### Finding the strain along [001] under uniaxial stress at which Mn2SeS (C2/m) reaches a target volume per atom

The aim was to find the strain along [001] under uniaxial stress that brings the volume per atom of Mn2SeS (C2/m) to 17.84 Å³, within a tolerance of 0.02 Å³, on the basis of PET-OMat-S calculations carried out in UPET. Runs can be carried out only at -0.8, 0, +0.8 and +1.6 %, with no intermediate settings.

The search starts at 0 % with a result of 17.56 Å³.

So far the value is too low. It is known that stretching a crystal usually gives it more volume, and the search therefore continues with +0.8 %, for which we obtain 17.68 Å³.

A straight line through the last two runs reaches the target at about +1.87 %. The nearest available setting is +1.6 %, which gives 17.84 Å³.

The value is within the tolerance, which ends the search.